Here the candidates are 10 crystals that contain aluminium, and the target is a transverse speed of sound of 6.333 km/s within 0.060 km/s. We compute it with r2SCAN in the unnamed code for one crystal at a time.

The table below lists the mean nearest-neighbour distance for each candidate, taken from earlier calculations.

```
candidate    structure  mean nearest-neighbour distance (Å)
Al2BiAs          P-4m2                               2.5635
AlGaInAs3       P6_3mc                               2.4866
AlB2SbAs2         P3m1                               2.2117
AlN        zinc blende                               1.8921
Al4Ni3Ru        P4/mmm                               2.4986
Al6SbAs4P           Cm                               2.4421
AlNiCu            P3m1                               2.4640
Al2NiS4           C2/m                               2.3612
Ti3Ta3Al2          R32                               2.6359
Al3CuP2S2        P-4m2                               2.3210
```

Among crystals that contain aluminium, a larger mean nearest-neighbour distance has so far mostly gone with a lower transverse speed of sound. This guides the choice of the next candidate.

1. Our first candidate, AlB2SbAs2, gives 3.856 km/s.
2. As the value falls short of the target, the next candidate is chosen with a smaller mean nearest-neighbour distance. This is AlN (1.8921 Å), which yields 6.366 km/s.

That makes it the crystal we set out to find.